Target: a Fermi velocity of 2.590 ×10⁵ m/s for ZrMoN2 (P-6m2), within 0.004 ×10⁵ m/s. Setting varied: shear strain between [1-100] and [11-20]. Method: RPBE in SIESTA. The crystal structures were relaxed with PBEsol before these calculations. The data set covers 0, +1.5, +3 and +4.5 % and no other settings.

First run: at 0 %, 2.553 ×10⁵ m/s.
The first run used a setting at one end of the range. Its result was too low. Only settings on one side are left. The next run uses +1.5 % and gives 2.562 ×10⁵ m/s.
The last step went the right way but not far enough. The next run is at +3 %, further on. It gives 2.593 ×10⁵ m/s.
This is close enough to 2.590 ×10⁵ m/s. The search is complete.